**Searching crystals that contain bismuth for a wanted band gap**

Which of 12 crystals that contain bismuth has a band gap of 0.870 eV, within 0.100 eV? To find out, we run HSE06 calculations in the unnamed plane-wave code, one candidate per run.

From earlier calculations we already know the volume per atom of each candidate:

```json
[
  {"candidate": "BiFeO3", "structure": "R3c", "volume per atom (Å³)": 12.55},
  {"candidate": "InBi", "structure": "P4/nmm", "volume per atom (Å³)": 30.61},
  {"candidate": "AlCdBiTe", "structure": "R3m", "volume per atom (Å³)": 33.51},
  {"candidate": "InAu2Bi", "structure": "P-6m2", "volume per atom (Å³)": 24.06},
  {"candidate": "NbBiO4", "structure": "I4_1/a", "volume per atom (Å³)": 13.35},
  {"candidate": "AuBi", "structure": "NiAs type", "volume per atom (Å³)": 25.55},
  {"candidate": "Bi4TeSO4", "structure": "Cmmm", "volume per atom (Å³)": 18.90},
  {"candidate": "LuBiO4", "structure": "I4_1/a", "volume per atom (Å³)": 12.73},
  {"candidate": "Ba2TaBiO6", "structure": "Fm-3m", "volume per atom (Å³)": 15.86},
  {"candidate": "Y3BiSe2O4", "structure": "Amm2", "volume per atom (Å³)": 17.70},
  {"candidate": "Lu2VBiO8", "structure": "I-4", "volume per atom (Å³)": 12.14},
  {"candidate": "In4Bi3Sb", "structure": "I4mm", "volume per atom (Å³)": 30.20}
]
```

Because earlier results for crystals that contain bismuth show a larger volume per atom mostly paired with a smaller band gap, the volume per atom guides which candidate to try.

Our first calculation is for Lu2VBiO8, which comes to 3.505 eV.

The result exceeds the target, and the search turns to a larger volume per atom. The choice is InAu2Bi, at 24.06 Å³, which yields 0.000 eV.

Drawing a straight line through these two points, the target falls near a volume per atom of 21.10 Å³. Closest among the remaining crystals is Bi4TeSO4 (18.90 Å³), which gives 0.871 eV.

This is the crystal that meets 0.870 eV, and we stop.